For TiHgBi2O6 (P4mm) we search for the pressure that gives a lattice parameter c of 5.153 Å within 0.009 Å. Each run is a PBE+D3(BJ) calculation in VASP 6.6.1. Runs are possible only at 0, 2, 4 and 6 GPa.

At 4 GPa the result is 5.213 Å.

The value so far is too high. Since pressure usually shortens the lattice parameters, the next setting to try is 6 GPa, which gives 5.158 Å. That is close enough to 5.153 Å to count, so the search ends after two runs.